The aim is to find the pressure at which the lattice parameter c of CuPt (R-3m) equals 12.5271 Å to within 0.0200 Å. Calculations were performed with MACE-MPA-0 in MACE. The computed settings are restricted to 0, 5, 10, 15 and 20 GPa.

A first run was made at 0 GPa. It gives 12.9450 Å. It is known that pressure usually shortens the lattice parameters. As the value so far is too high, the next run used 10 GPa and yielded 12.7056 Å. The last step went in the right direction but not far enough, so the next run was made further on, at 15 GPa. It gives 12.6094 Å. Drawing a straight line through the last two points places the target at about 19.3 GPa. The run at 20 GPa, the nearest available setting, gives 12.5229 Å. The result agrees with the target of 12.5271 Å within the tolerance, so no further runs were made.